Which of 11 crystals of space group Pm that contain sulfur has a band gap of 0.772 eV, within 0.070 eV? The band gap is calculated with HSE06+D3(BJ) in VASP 6.6.1, one candidate at a time. All structures were first relaxed with r2SCAN+D3(BJ). Only then were the listed properties calculated, with a different method. Before the search begins, the mean atomic mass is already available for every candidate, as shown below.

| candidate | mean atomic mass (u) |
|---|---|
| Bi4Sb4Te5SeS6 | 111.6 |
| Hg4Se3S | 133.9 |
| Bi4Sb4TeSe5S6 | 101.9 |
| TaNbS4 | 67.0 |
| Zr2TeSeS2 | 75.5 |
| Hg4SeS3 | 122.2 |
| Bi2Sb2TeSe2S3 | 104.3 |
| NbWSe2S2 | 83.1 |
| ReWSe2S2 | 98.7 |
| ZrTeS2 | 70.7 |
| Zr2Te5S | 106.6 |

To choose among the candidates, we use what earlier results for crystals of space group Pm that contain sulfur show: a higher mean atomic mass mostly comes with a larger band gap.

The first candidate is Hg4SeS3, with a band gap of 2.153 eV. The value is too high. A lower mean atomic mass should help, so NbWSe2S2 (83.1 u) is next. Its result is 0.000 eV. A straight line through the last two results puts the target at a mean atomic mass of about 97.1 u. Of the candidates left, ReWSe2S2 comes nearest (98.7 u), and it gives 0.000 eV. Because this is too low, we try Bi4Sb4Te5SeS6, which has a higher mean atomic mass (111.6 u), and obtain 0.835 eV. This is close enough to 0.772 eV, so this crystal is the answer to the search.